Matching a wanted effective hole mass within crystals that contain cadmium: a computational search

This search covers 8 crystals that contain cadmium and targets an effective hole mass of 0.332 mₑ within 0.050 mₑ. The effective hole mass is calculated for each candidate in turn, with PBE in SIESTA.

Earlier calculations give the band gap of each candidate, listed below.

| candidate | structure | band gap (eV) |
|---|---|---|
| MgZnCd2O4 | Cm | 0.6 |
| Cd2SiGeO6 | R-3 | 1.3 |
| Zn3Cd5Se8 | Cm | 0.7 |
| Zn4CdO5 | Imm2 | 0.5 |
| Mg2Cd2SeS3 | P3m1 | 1.3 |
| ZrHfCd2O6 | R3 | 2.3 |
| Cd7Se2S5 | R3m | 0.7 |
| Mg6ZnCd3O10 | Pm | 1.8 |

Earlier results for crystals that contain cadmium show that those with a larger band gap mostly have a larger effective hole mass, which guides our choice among them.

Our first calculation, for Cd2SiGeO6, yields 1.935 mₑ.

The result is above the target. Next is Zn4CdO5, with a smaller band gap of 0.5 eV, giving 0.297 mₑ.

This crystal is the one we were looking for, and the search ends here after two runs.